### A hunt through crystals of three elements for a given onset of strong absorption

There are 14 crystals of three elements to choose from. We want one with an onset of strong absorption of 2.4 eV, give or take 0.1 eV. Each candidate is calculated in turn with r2SCAN in VASP. For each candidate, the minimum direct gap comes from earlier calculations. They are listed here.

| candidate | structure | minimum direct gap (eV) |
|---|---|---|
| MgSiO3 | R-3 | 7.22 |
| Mg3ZnS4 | P-43m | 3.59 |
| TlSbF8 | Amm2 | 2.18 |
| CaHF | P4/nmm | 3.10 |
| HfPbO3 | cubic perovskite | 2.93 |
| GeSiO3 | cubic perovskite | 2.83 |
| Ta2ZnO6 | P4_2/mnm | 3.39 |
| Ta2MoO8 | Cmm2 | 1.89 |
| TiGeO4 | I-4 | 4.95 |
| Al7InN8 | P-3m1 | 4.53 |
| Ge3PbTe4 | R3m | 0.99 |
| GeSnO4 | I-4 | 3.64 |
| LaInO3 | cubic perovskite | 2.67 |
| AlAgS2 | Amm2 | 0.58 |

A rule of thumb guides the next pick. In earlier results for crystals of three elements, those with a larger minimum direct gap mostly have a higher onset of strong absorption. The first candidate is MgSiO3. Its onset of strong absorption comes out at 7.9 eV. Too high. Ge3PbTe4 has a smaller minimum direct gap, namely 0.99 eV, so it comes next. It gives 1.2 eV. Fitting a straight line to the last two results gives a minimum direct gap of about 2.11 eV. So TlSbF8 is next, at 2.18 eV. Its result is 4.5 eV. A straight line through the last two results puts the target at a minimum direct gap of about 1.42 eV. Of the crystals left, Ta2MoO8 comes closest, at 1.89 eV. It gives 2.9 eV. The search has not found the crystal it was after. Its minimum direct gap should be between 0.99 eV and 1.89 eV, judging by the results so far and by the rule that steered the search. None of the candidates not yet tried lies there. The nearest result was for Ta2MoO8, at 2.9 eV.